Calculations with PET-OMat-S in UPET are used to establish the share of In replaced by Al that gives ScInN2 (C2/m) a lattice parameter c of 5.322 Å, to within 0.020 Å. Calculations are available only at the settings 0, 33.3, 66.7 and 100 %.

Starting at 33.3 %, the calculation yields 5.521 Å.

Too high a value is obtained, and with one run alone the direction cannot be judged. A second run at 100 % gives 5.320 Å.

The result agrees with the target, 5.322 Å, to within the tolerance. The search is therefore stopped.